### The mean nearest-neighbour distance of ZnTe (zinc blende) as a function of pressure

At what pressure is the mean nearest-neighbour distance of ZnTe (zinc blende) equal to 2.6234 Å, within 0.0060 Å? We settle this with PBE calculations in VASP. Keep in mind that the runs are limited to 0, 1, 2 and 4 GPa.

Our first calculation is at 0 GPa, and it gives 2.6762 Å. So far the result is too high. We know that pressure usually brings the atoms closer together. That points us to 1 GPa, and this run gives 2.6568 Å. Going by a straight line through the two latest runs, the target sits at about 2.7 GPa. We run at 2 GPa and obtain 2.6394 Å. Closer, but short of the target, so the next run is at 4 GPa, a bit further. Result: 2.6086 Å. Neither 2 GPa nor 4 GPa gives a result within the tolerance, although the target of 2.6234 Å lies between them. Of the two, 4 GPa comes closest with 2.6086 Å. Drawing a straight line between the two results, we would reach the target at about 3.0 GPa.